**Selection of crystals of three elements by band gap**

Among 14 crystals of three elements, one is sought whose band gap equals 4.4 eV, to within 0.2 eV. Candidates are calculated one after another with PBE+D3(BJ), using CP2K 2026.2. The atomic positions and cell shapes were taken from earlier relaxations carried out with PBEsol.

Each candidate's mean atomic mass has been determined previously and is shown below.

| candidate | structure | mean atomic mass (u) |
|---|---|---|
| LiCdAg2 | P4/mmm | 83.8 |
| Na2PbO2 | P2_12_12_1 | 57.0 |
| LiGaAu | half-Heusler | 91.2 |
| GeSnO4 | Cmmm | 42.6 |
| AlGa3O6 | Cm | 33.2 |
| LaCu2Sn2 | P4/nmm | 100.7 |
| MgSe2O5 | C2/c | 32.8 |
| BPO4 | I-4 | 17.6 |
| GeSn3O8 | Pmmm | 46.4 |
| AlGa3F12 | Im-3m | 29.0 |
| Ga2InAs3 | Cmc2_1 | 79.8 |
| LuPO4 | P6_422 | 45.0 |
| NaAg4Sn2 | R-3m | 98.8 |
| Si3Ge3N8 | Cc | 29.6 |

In crystals of three elements, a higher mean atomic mass has usually been associated with a smaller band gap. This observation, limited to crystals of three elements, guides the order in which candidates are examined. The initial candidate, GeSn3O8, gives a value of 0.6 eV. As the result is too low, BPO4 is chosen next, its mean atomic mass of 17.6 u being lower. It produces 7.4 eV. Joining the last two results by a straight line indicates a mean atomic mass of roughly 30.3 u for the target. The nearest remaining candidate is Si3Ge3N8 (29.6 u), which gives 3.5 eV. According to a straight line through the two most recent results, the target corresponds to a mean atomic mass of about 26.8 u. The candidate closest to this value is AlGa3F12, with 29.0 u, and it produces 4.5 eV. Accordingly, this is the crystal sought, and no further candidates need to be examined.